# Locating a required electron affinity among films with (11-20) faces

The question is which of 8 films with (11-20) faces reaches an electron affinity of 1.4 eV to within 0.1 eV. Candidates are calculated one after another with vdW-DF-cx in SIESTA. For each candidate, the band gap is already available from previous calculations, as follows.

```
candidate	crystal structure	film	band gap (eV)
GaInTe2(11-20)	R-3m	4.3 Å	0.664
InCuO2(11-20)	R3m	3.5 Å	0.637
LiAgCl2(11-20)	R3m	4.0 Å	3.506
LiCl(11-20)	wurtzite	9.8 Å	5.936
InGaZnO4(11-20)	R3m	4.9 Å	1.021
KCaCO3F(11-20)	P-6m2	5.2 Å	4.413
SrCd2SbP(11-20)	P3m1	6.8 Å	0.482
Al2CuAgO4(11-20)	P-6m2	5.8 Å	1.171
```

The choice is guided by earlier results for films with (11-20) faces: in most of them, a larger band gap is accompanied by a smaller electron affinity. Candidate 1: LiAgCl2(11-20). Result: 3.0 eV. Since the value lies above the target, LiCl(11-20) is chosen for its larger band gap of 5.936 eV. Its result is 1.5 eV. The crystal sought has thus been found, and the search is complete.